**Screening crystals of space group P3m1 for a target maximum zone-centre phonon frequency without LO shift**

Search among 10 crystals of space group P3m1 for a maximum zone-centre phonon frequency without LO shift of 1037 cm⁻¹, tolerance 30 cm⁻¹. Method: PET-OMat-S in UPET, one candidate per run. The candidates and their bulk modulus, as found in earlier calculations, are as follows.

```
candidate,bulk modulus (GPa)
Co6Ni5Rh,192.2
Hg4Te2SeS,37.6
TaWSi2C4,208.1
KNaSn7,30.0
GaInAsP,57.3
Cd7HgSe8,44.4
GaBN2,227.8
Al4GaBN6,199.9
InNi3AuBi,115.7
HfSi3C4,178.5
```

Earlier results for crystals of space group P3m1 show that a higher bulk modulus mostly goes with a higher maximum zone-centre phonon frequency without LO shift. This guides the choice. We start with TaWSi2C4. Result: 762 cm⁻¹. Too low, so we look for a higher bulk modulus. GaBN2 has 227.8 GPa. It gives 1033 cm⁻¹. This is the crystal that was looked for. The search ends after two runs.